Finding the biaxial strain in its plane at which TiGePTe2 (single layer) reaches a target mean nearest-neighbour distance

The mean nearest-neighbour distance of TiGePTe2 (single layer) should come to 2.639 Å, within 0.001 Å. Calculations in the unnamed code with PBEsol show at which biaxial strain in its plane this happens. Runs are possible only at -2, -1, 0, +1 and +2 %.

The first try uses 0 % and yields 2.645 Å. With the value too high, the search turns to −1 %, because stretching a crystal usually moves its atoms apart. The run gives 2.639 Å. This meets the target of 2.639 Å within the tolerance, and the search stops.